For GeSnO4 (Cmmm), which strain along [001] under uniaxial stress gives a minimum direct gap of 1.16 eV, to within 0.02 eV? Calculations with PBEsol, run in VASP 6.6.1, will tell us. Calculations can only be run at the following settings: -3, -1.5, 0, +1.5 and +3 %.

The first calculation is made at +3 % and gives 0.73 eV.

At the extreme setting the value is too low. With no setting further out to try, the search has to continue on the opposite side, and +1.5 % is the next candidate. Its result is 0.83 eV.

A straight line through the last two runs reaches the target at about −3.5 %. The nearest available setting is −3 %, which gives 1.15 eV.

The target of 1.16 eV is met within the tolerance, and the search ends here.